Matching a target effective electron mass among crystals that contain nitrogen

The search covers 11 crystals that contain nitrogen. The goal is an effective electron mass of 0.154 mₑ, within 0.020 mₑ. Each candidate is calculated in turn with optB88-vdW in VASP.

The table below gives the band gap of each candidate, taken from earlier calculations.

```
candidate,band gap (eV)
AlBN2 (P-4m2),3.24
LiPN2 (I-42d),3.90
InBAsN (Amm2),0.71
Al2InN3 (I-4m2),1.71
InBN2 (P-4m2),0.72
AlB2N3 (Cmc2_1),4.45
Th2BrN2Cl (P4mm),2.48
YScGaN3 (P3m1),0.90
GaBAsN (Amm2),1.43
GaN (wurtzite),1.76
ScInN2 (R-3m),1.89
```

Earlier results for crystals that contain nitrogen show that a larger band gap mostly goes with a larger effective electron mass. This guides the choice among the candidates. The first candidate is Th2BrN2Cl. Its effective electron mass comes out at 0.726 mₑ. Since this exceeds the target, the search moves to a smaller band gap. InBN2 has 0.72 eV and gives 0.150 mₑ. This is the crystal that was sought. The search ends.